This section searches 9 crystals of four elements for one with a minimum direct gap of 1.732 eV, within 0.100 eV, calculating one candidate at a time with PBE0@PBE in GPAW. Before these calculations, all structures had been relaxed with PBEsol.

Already available for all candidates is the mean atomic mass, listed here.

| candidate | structure | mean atomic mass (u) |
|---|---|---|
| InBSbP | R3m | 69.6 |
| Na2MoSnO6 | R-3 | 35.7 |
| AlIn2AsP2 | I-4m2 | 65.6 |
| Al2GaInO6 | P-3m1 | 33.5 |
| Li2TaNbO6 | Pmm2 | 38.4 |
| AlGa2InSe6 | Cm | 75.5 |
| HfSi2SnO8 | Immm | 40.1 |
| ZnCdSeS | R3m | 72.2 |
| Al3Ga2BN6 | Cm | 26.3 |

Guiding the choice is a trend seen in earlier results for crystals of four elements: a higher mean atomic mass mostly goes with a smaller minimum direct gap.

For Li2TaNbO6, the first candidate, the result is 4.649 eV.

With the value above the target, AlGa2InSe6 is tried next for its higher mean atomic mass of 75.5 u. The result is 1.747 eV.

At 1.747 eV, the value for AlGa2InSe6 meets the target of 1.732 eV, found after two runs.